Which biaxial strain in the (0001) plane gives LaGaO3 (R-3c) a mean nearest-neighbour distance of 2.117 Å, within 0.002 Å? Calculations with PET-OMat-S, carried out in UPET 0.3.1, settle this. Runs can be carried out at 0, +1.2, +2.4 and +3.6 %, and at no other setting.

The search begins at +1.2 %, which yields 2.101 Å.

So far the value is too low. The relevant fact is that stretching a crystal usually moves its atoms apart. Accordingly, +2.4 % is tried next. Its result is 2.117 Å.

This meets the target of 2.117 Å within the tolerance. Two runs were needed in total.